Using PW91 in GPAW 26.7.0, I compute the minimum direct gap of one candidate after another among 11 crystals that contain sulfur until one is at 1.727 eV to within 0.060 eV. The structures are not relaxed at this level. I took them from a PBE relaxation done beforehand.

The mean atomic mass is already known for every candidate and is listed below.

| candidate | structure | mean atomic mass (u) |
|---|---|---|
| Ca4Al6SO12 | I-43m | 23.75 |
| MgZn3Se2S2 | P3m1 | 55.31 |
| Al2S3 | C2/m | 30.03 |
| Ge2SnTe2S | Cm | 91.87 |
| AlAgS2 | I-42d | 49.74 |
| ScTlS2 | P6_3/mmc | 78.36 |
| Ge2TeS | Pm | 76.23 |
| Sc2GaInS6 | P-3m1 | 46.68 |
| MgPbSeS | Pmm2 | 85.63 |
| Cd4Te2SeS | Pm | 101.98 |
| SnPS3 | P2_1/c | 49.17 |

I go by a trend among crystals that contain sulfur: a higher mean atomic mass usually comes with a smaller minimum direct gap.

First run: MgZn3Se2S2, with a minimum direct gap of 1.401 eV.

Below target. Next candidate: Sc2GaInS6, mean atomic mass 46.68 u, which is lower. It gives 0.369 eV.

The rule of thumb fails for Sc2GaInS6: the result moved away from the target. There is more to it than the mean atomic mass. To bring the value up I chose Ca4Al6SO12, whose mean atomic mass of 23.75 u is lower. Its result is 3.739 eV.

By a straight line through the last two points, the target lies at a mean atomic mass of about 37.44 u. Of the candidates left, Al2S3 is closest with 30.03 u. It gives 1.704 eV.

That matches 1.727 eV within tolerance, so I have my crystal.